# Target shear modulus within a group of crystals of space group R3m that contain phosphorus

This entry searches 16 crystals of space group R3m that contain phosphorus for one with a shear modulus of 35.83 GPa, within 0.70 GPa. Candidates are calculated one by one with SevenNet-0 in SevenNet 0.13.0. Earlier calculations give the mean nearest-neighbour distance of each candidate:

```
candidate   mean nearest-neighbour distance (Å)
In7As6P                                    2.65
Li2Mg2PN                                   2.27
GaIn4AsP4                                  2.53
Al5AsP2N2                                  2.12
Al7Sb2P5                                   2.40
Ga7Sb2P5                                   2.40
Ga3InSb2P2                                 2.50
AlGaIn3P5                                  2.46
Al2PN                                      2.01
Al4SbAs2P                                  2.46
Ga2AsP                                     2.40
Ga5SbAs2P2                                 2.44
Al3In5P8                                   2.47
Al3Ga2As4P                                 2.45
Al7As6P                                    2.46
Al5SbAs2P2                                 2.43
```

For crystals of space group R3m that contain phosphorus, earlier results indicate that the shear modulus is mostly lower where the mean nearest-neighbour distance is larger. The search uses this to decide which candidate to try. Starting with Ga7Sb2P5 gives a shear modulus of 23.22 GPa. The result is below the target. Al5AsP2N2 has a smaller mean nearest-neighbour distance (2.12 Å) and is tried next. It gives 33.27 GPa. A straight line through the last two results puts the target at a mean nearest-neighbour distance of about 2.05 Å. Of the candidates left, Al2PN comes nearest, with 2.01 Å. It gives 35.56 GPa. This is the one that was looked for, with the target of 35.83 GPa met.